The goal was to identify which of 13 films that contain tellurium has an electron affinity of 4.4 eV to within 0.1 eV. For this purpose, the electron affinity was calculated with PBEsol in VASP, one candidate after another. Earlier calculations provide the band gap for each candidate, and these values are collected in the following table.

| candidate | crystal structure | film | band gap (eV) |
|---|---|---|---|
| Pb2TeSe(110) | Pmc2_1 | 6.3 Å | 0.95 |
| Cd3TeSeS(010) | Cm | 6.5 Å | 1.56 |
| ZnCdHgTe3(010) | Imm2 | 9.0 Å | 1.12 |
| LiGaTe2(11-20) | R3m | 6.5 Å | 1.04 |
| GeSnTeSe(010) | Cm | 10.4 Å | 0.47 |
| Cd4HgTe5(100) | I-4 | 15.4 Å | 0.75 |
| CdHgTeS(11-20) | R3m | 4.4 Å | 1.56 |
| Na2Li2TeSe(11-20) | R3m | 7.1 Å | 2.21 |
| Zn4HgTe2Se3(11-20) | R3m | 4.2 Å | 2.11 |
| Cs2Te(001) | Pnma | 5.7 Å | 1.47 |
| SnPb4Te3S2(11-20) | R-3m | 4.4 Å | 1.22 |
| Hg2TeSe(11-20) | P3m1 | 11.2 Å | 0.49 |
| AlCuTe2(11-20) | R-3m | 7.9 Å | 1.58 |

Earlier results for films that contain tellurium show that those with a larger band gap mostly have a smaller electron affinity, and this trend guided the choice among the candidates.

1. The search started with ZnCdHgTe3(010), whose electron affinity comes out as 3.9 eV.
2. As the value lies below the target, the search continued with Cd4HgTe5(100), which has a smaller band gap of 0.75 eV and gives 4.4 eV.

Its value matches the target of 4.4 eV within the tolerance, so this is the crystal that was sought.